The aim is to find, among 11 crystals of three elements, one with a band gap of 0.9 eV, to within 0.1 eV. Candidates are calculated one after another with TASK, using VASP. Structural relaxation was done first, with HSE06, and the calculations here were run on the resulting structures. The table below gives the known mean atomic mass of each candidate.

| candidate | structure | mean atomic mass (u) |
|---|---|---|
| SiPbO4 | F-43m | 50 |
| Ga2TeS2 | I4_1md | 66 |
| Na3SbSe4 | I-43m | 63 |
| InAsO3 | R3m | 48 |
| KTaO3 | Cmmm | 54 |
| Zr3SnO8 | Immm | 43 |
| Hf3Si3N8 | C2 | 52 |
| Ca6SeS5 | P-62m | 40 |
| MgSiAs2 | I-42d | 51 |
| GaCuSe2 | R-3m | 73 |
| GaBN2 | R3m | 27 |

To choose among the candidates, we use what earlier results show for crystals of three elements: a higher mean atomic mass mostly comes with a smaller band gap.

We start with Zr3SnO8. Its band gap comes out as 4.1 eV.

The result is too high. We move to a crystal with a higher mean atomic mass, GaCuSe2 (73 u), which gives 0.9 eV.

The result is within the tolerance. This is the crystal we were searching for.